Which biaxial strain in the (001) plane gives YSc2InN4 (P2/m) the density we want

We want the biaxial strain in the (001) plane at which YSc2InN4 (P2/m) has a density of 5.68 g/cm³, give or take 0.01 g/cm³. I used MACE-MPA-0 in MACE to find it. The settings available to me are 0, +0.75, +1.5 and +2.25 %, and nothing in between.

At 0 %, the first result is 5.75 g/cm³. The current value is too high. The relevant fact here is that stretching a crystal usually lowers its density. Following it, the next setting is +0.75 %. That run gives 5.68 g/cm³. That is within the tolerance, so the search stops here.